At which pressure does the minimum direct gap of CaCdCo4O8 (F-43m) come to 3.775 eV, within 0.010 eV? This is determined from HSE06 calculations carried out in VASP. The crystal structures used here had previously been relaxed with PBE. Calculations can be carried out only at 0, 5, 10 and 20 GPa.

The first run, at 10 GPa, gives 3.799 eV. This exceeds the target. To establish which way the value changes, a second run is made at 0 GPa, with the result 3.683 eV. As the runs at 0 GPa and 10 GPa lie on either side of the target, the setting 5 GPa between them is tried next and gives 3.746 eV. The target, 3.775 eV, lies between the results for 5 GPa and 10 GPa, which are neighbouring settings, but neither result is within the tolerance. The closest is 10 GPa, with 3.799 eV. A linear interpolation between the two results reaches the target at about 7.7 GPa.

A complete record of the runs described above, in the order in which they were made, is given in the following table.

```
pressure (GPa)  minimum direct gap (eV)
10                                3.799
0                                 3.683
5                                 3.746
```